## On the choice of strain along [110] under uniaxial stress that gives InAs (zinc blende) a desired volume per atom

The question here is at which strain along [110] under uniaxial stress the volume per atom of InAs (zinc blende) reaches 29.930 Å³, within 0.020 Å³, and calculations with PET-OMat-S in UPET 0.3.1 are used to answer it. The calculations, however, can be carried out only at the settings 0, +0.8, +1.6 and +2.4 %, and the answer must therefore be sought among these values.

The search opens with a run at 0 %, which gives 29.677 Å³. It is known that stretching a crystal usually gives it more volume. With the current value too low, this fixes the side on which the search must continue, and the run with +1.6 % returned 29.890 Å³. This is closer, though not yet close enough, so we continue in the same direction to +2.4 %, where the result is 29.999 Å³. No available setting gives a result within the tolerance. The target 29.930 Å³ falls between the results for the neighbouring settings +1.6 % and +2.4 %, yet both remain too far from it. Of these, +1.6 % comes closest, at 29.890 Å³. Interpolating linearly between them, the target would be reached near +1.89 %.

A complete record of the runs, listed in the order of their execution, is given in the table below.

```
strain (%)  volume per atom (Å³)
0                         29.677
1.6                       29.890
2.4                       29.999
```